This search identifies, among 9 crystals with the zinc-blende structure, a crystal whose effective hole mass equals 0.246 mₑ within 0.008 mₑ, calculating one candidate at a time (GLLB-SC, GPAW 26.7.0). Geometries come from an earlier relaxation with PBEsol.

Previously calculated band gaps of the candidates are given below.

```
candidate  band gap (eV)
BP                   1.8
AlP                  2.8
GeC                  2.7
ZnS                  3.7
BeSe                 4.2
GaP                  2.5
SnC                  1.2
CdTe                 1.5
ZnTe                 2.1
```

For crystals with the zinc-blende structure, earlier results link a larger band gap mostly to a larger effective hole mass. This guides the selection.

For ZnTe, the first candidate, the effective hole mass is 0.214 mₑ. This is too low, so a crystal with a larger band gap follows: GaP (2.5 eV), giving 0.243 mₑ. This crystal meets the target of 0.246 mₑ, ending the search after two runs.